## Search over biaxial strain in the (010) plane for the volume per atom of Si3Ge3N8 (C2)

Target: volume per atom of Si3Ge3N8 (C2) at 10.65 Å³ ± 0.02 Å³. Variable: biaxial strain in the (010) plane. Method PBE, program VASP. Runs are available only at -1.2, 0, +1.2 and +2.4 %.

First run at +2.4 % gives 10.89 Å³.

0 % was chosen next because stretching a crystal usually gives it more volume and the value so far is too high. It gives 10.65 Å³. The result is close enough to 10.65 Å³. Search ends.